Using Quantum ESPRESSO 7.5 with PBEsol, candidates among 14 crystals of space group Cmc2_1 are calculated one by one until one has a minimum direct gap of 2.838 eV, within 0.100 eV.

Known formation energy values for the candidates, from earlier calculations:

| candidate | formation energy (eV/atom) |
|---|---|
| Zr3N2O3 | −2.6808 |
| Ti2N2O | −1.9055 |
| Li2FeO3 | −1.6613 |
| BaCa2As2 | −1.1546 |
| BaCaSnO4 | −2.3907 |
| BaSrZnP2 | −0.9558 |
| Sc2SiO5 | −3.2338 |
| Si2P2S | −0.2749 |
| CsLaCdN2 | −0.3447 |
| Ag2GeS3 | −0.2365 |
| BaSrHgP2 | −0.9024 |
| ZnCd2Te3 | −0.3654 |
| HfGeTe4 | −0.4611 |
| BaSrCdP2 | −0.9483 |

For crystals of space group Cmc2_1, earlier results link a higher formation energy with a smaller minimum direct gap in most cases. Candidates are picked with this in mind.

Starting with Li2FeO3, the minimum direct gap comes out at 0.307 eV.

The result is below target. Next comes Sc2SiO5, whose formation energy is lower at −3.2338 eV/atom, and it gives 3.941 eV.

On a linear estimate, the required formation energy is about −2.7565 eV/atom. The nearest remaining crystal, Zr3N2O3 with −2.6808 eV/atom, gives 2.833 eV.

It meets the target of 2.838 eV. This is the crystal sought.